For CsClO3 (R3m), the goal is an in-plane stress of 0.127 GPa within 0.030 GPa, and PBE calculations in VASP 6.6.1 are used to find the biaxial strain in the (11-20) plane that achieves it. Only the settings -1.5, -0.75, +0.75 and +1.5 % were available for the calculations, and any answer must be drawn from them.

The search opens with a run at −0.75 %, which gives −0.161 GPa. The value so far was too low. Because more stretching needs more tensile stress, the next run used +1.5 %, which gave 0.273 GPa. The straight line through the two latest points crosses the target at about +0.74 %, and the nearest available setting, +0.75 %, yields 0.144 GPa. The result falls within the tolerance, which ends the search after three runs.